The question is at which biaxial strain in the (0001) plane the mean nearest-neighbour distance of MgCl2 (R-3m) equals 2.5292 Å, to within 0.0020 Å. It is answered by MACE-MPA-0+D3(BJ) calculations carried out in MACE 0.3.16. Runs are available only at the following settings: -1.2, 0, +1.2 and +2.4 %.

The first run is made at 0 % and gives 2.5045 Å. Because stretching a crystal usually moves its atoms apart, and the value obtained so far is too low, the search moves to +1.2 %. This run gives 2.5168 Å.

A straight line through the two most recent results crosses the target at approximately +2.4 %. Calculated at +2.4 %: 2.5295 Å. The result agrees with the target of 2.5292 Å within the tolerance. The search is complete after three runs.